# Selecting from crystals that contain gallium by band gap

The search covers 16 crystals that contain gallium. For each candidate, GPAW 26.7.0 calculates the band gap with PBE0@PBE. The target is 5.873 eV, with a tolerance of 0.100 eV. PBEsol was used for an earlier relaxation of the crystal structures.

The table below gives the known mean atomic mass of each candidate.

| candidate | mean atomic mass (u) |
|---|---|
| LiGaTe2 (P-4m2) | 82.97 |
| AlGa3As3P (R3m) | 61.49 |
| AlGaO3 (Cm) | 28.94 |
| YAlGaInO6 (R3) | 39.64 |
| AlGaIn2S6 (R3) | 51.87 |
| Al4GaP5 (Cm) | 33.25 |
| AlGaIn2Se6 (P1) | 80.02 |
| LiGaS2 (Pna2_1) | 35.20 |
| LuGaO3 (P6_3/mmc) | 58.54 |
| AlGaIn2P4 (I-4) | 56.28 |
| AlGa2InSe6 (Cm) | 75.51 |
| Al3Ga3As5P (Cm) | 57.97 |
| YGa4InN6 (P3m1) | 47.22 |
| YGaN2 (R3m) | 46.66 |
| AlGa2InP4 (I-42m) | 50.64 |
| Ga2PbO4 (Ama2) | 58.66 |

For crystals that contain gallium, earlier results show a trend. Where the mean atomic mass is higher, the band gap is mostly smaller. The choice of candidates follows this trend.

The first candidate is AlGa3As3P. Its band gap comes out as 2.514 eV.

The value falls short of the target. A crystal with a lower mean atomic mass is chosen next: AlGaO3, at 28.94 u. It gives 5.805 eV.

This is the crystal the search was looking for. It was found after two runs.